At which biaxial strain in the (001) plane does the density of MgZn4O5 (C2/m) reach 6.73 g/cm³, within 0.01 g/cm³? We answer this with rigid-ion Morse calculations in LAMMPS. In this exercise, calculations are limited to -1.5, -1, -0.5 and 0 %.

The calculation at 0 % comes out at 6.64 g/cm³.

The current value is too low. We know that stretching a crystal usually lowers its density. That points to -1 % as the next setting, and it gives 6.73 g/cm³.

That is close enough to the target of 6.73 g/cm³, and we stop after two runs.